## Setting the lattice parameter a of InN (wurtzite) by varying the pressure

Which pressure gives InN (wurtzite) a lattice parameter a of 3.516 Å, within 0.002 Å? We address this with PBEsol calculations in VASP. Calculations are available only at 0, 1.5, 3 and 6 GPa.

The initial setting is 1.5 GPa. It yields 3.526 Å. The result to date is too high. The next step follows from the fact that pressure usually shortens the lattice parameters. Setting 3 GPa gives 3.515 Å.

This agrees with the target within the tolerance, and the search ends. The exact value 3.516 Å corresponds to roughly 2.86 GPa, by interpolation between the runs.